The aim is to find the pressure at which RbK2BiCl6 (Fm-3m) has a density of 2.980 g/cm³, to within 0.020 g/cm³. The runs use PBEsol in VASP. The choice is limited to 0, 1.5, 3 and 4.5 GPa. Settings in between can't be run.

A first run at 0 GPa comes out at 2.615 g/cm³.

The value so far is too low. Since pressure raises the density, the next setting to try is 3 GPa. It gives 2.976 g/cm³.

That is within the tolerance, so the search stops here.